Calculations with PBE in CP2K are used to find, among 13 crystals of four elements, a crystal with a density of 5.714 g/cm³, within 0.200 g/cm³. The candidates are treated one at a time.

The mean atomic mass of each candidate is already known and is listed in the following table.

<table>
<tr><th>candidate</th><th>mean atomic mass (u)</th></tr>
<tr><td>Sr2NbBiO6 (Pmm2)</td><td>57.31</td></tr>
<tr><td>SiGe2SnO8 (C2)</td><td>35.00</td></tr>
<tr><td>TiNiSi2Ge2 (C2)</td><td>51.33</td></tr>
<tr><td>Zr4CdGeC2 (P-6m2)</td><td>71.74</td></tr>
<tr><td>CrWMoO9 (P2/m)</td><td>39.65</td></tr>
<tr><td>AlInTeC (R3m)</td><td>70.35</td></tr>
<tr><td>Zr2HfWO8 (P-4m2)</td><td>56.06</td></tr>
<tr><td>Ni2PtRu3Si3 (Amm2)</td><td>77.77</td></tr>
<tr><td>ZrSi2GeO8 (P2/m)</td><td>29.00</td></tr>
<tr><td>WMoSi2Ge2 (Amm2)</td><td>80.20</td></tr>
<tr><td>InCuW2O8 (C2/c)</td><td>56.17</td></tr>
<tr><td>GeAs2Te2S2 (Imm2)</td><td>77.40</td></tr>
<tr><td>TiAlWMo (F-43m)</td><td>88.66</td></tr>
</table>

The choice of candidates draws on earlier results for crystals of four elements, which indicate that a higher mean atomic mass mostly goes together with a higher density.

For Zr2HfWO8, the first crystal considered, the density comes out as 8.438 g/cm³. To lower the result, a candidate with a lower mean atomic mass is selected, namely ZrSi2GeO8 (29.00 u). It yields 4.957 g/cm³. Drawing a straight line through the two most recent results, the target corresponds to a mean atomic mass of roughly 34.88 u. Among the candidates left, SiGe2SnO8, with 35.00 u, lies closest, and its calculation gives 3.620 g/cm³. With SiGe2SnO8, the result diverged from the target in spite of the rule of thumb, which suggests that more than the mean atomic mass is involved. To raise the result, a candidate with a higher mean atomic mass is selected, namely TiNiSi2Ge2 (51.33 u). It yields 5.684 g/cm³. The deviation from the target lies within the tolerance. This crystal is accordingly the one sought, found after four runs.